The thickness of a film with (10-10) faces is sought at which the electron affinity of ZnSe (wurtzite) reaches 3.894 eV, within 0.030 eV. This is answered by calculations with HSE06@PBE in GPAW 26.7.0. Before these calculations, the structures had been relaxed with PBE. The runs are limited to 3.5, 7, 10.5 and 14 Å.

The first run is made at 10.5 Å. It gives 3.800 eV.

This result is too low. To find the direction, a second run is needed. At 14 Å, it gives 3.891 eV.

This lies within the tolerance of the target. The search is finished after two runs.